# Finding a crystal with a target elastic constant C44 among crystals that contain tantalum

This section describes a search among 14 crystals that contain tantalum for an elastic constant C44 of 191 GPa, within a tolerance of 5 GPa. Each candidate was calculated in turn with r2SCAN as implemented in the unnamed plane-wave code. Below, the candidates are listed together with their formation energy from earlier calculations.

```
candidate	structure	formation energy (eV/atom)
Ta3Nb	P4/mmm	0.01
TiTaRu2	P4/mmm	-0.61
TaVWC2	R3m	-0.45
Ta2V2Si4As3P	I4mm	-0.50
ZrTa2SiC4	P3m1	-0.14
TaAlNiIr	P4mm	-0.65
TaW2Mo	P4mm	-0.12
TaMo2	I4/mmm	-0.18
TaNb2P3	P-6m2	-1.07
TiTaNb2C4	I-4m2	-0.83
Ta2Nb	CdI2 type	0.00
TiTaCN	P4/mmm	-1.22
Ta3AlRu2	P4/mmm	-0.29
TaAlCoNi	P4mm	-0.37
```

The choice is guided by earlier results for crystals that contain tantalum: those with a higher formation energy mostly have a lower elastic constant C44.

The first candidate is TiTaRu2, whose elastic constant C44 comes out as 95 GPa.

Since the result is too low, we moved to a lower formation energy and calculated TaNb2P3 (-1.07 eV/atom), obtaining 191 GPa.

This crystal is the one we were looking for, and the search ends here.